Which strain along [110] under uniaxial stress gives Ir (fcc) a Fermi velocity of 7.749 ×10⁵ m/s, to within 0.008 ×10⁵ m/s? LDA runs in Elk settle this. The crystal structures were relaxed beforehand with r2SCAN. Only the settings -0.8, 0, +0.8 and +1.6 % are available for runs.

A first run at 0 % yields 7.885 ×10⁵ m/s. The value is above the target, but one run cannot show the direction. At +1.6 % the result is 7.749 ×10⁵ m/s. The result is close enough to 7.749 ×10⁵ m/s, and the search is complete after two runs.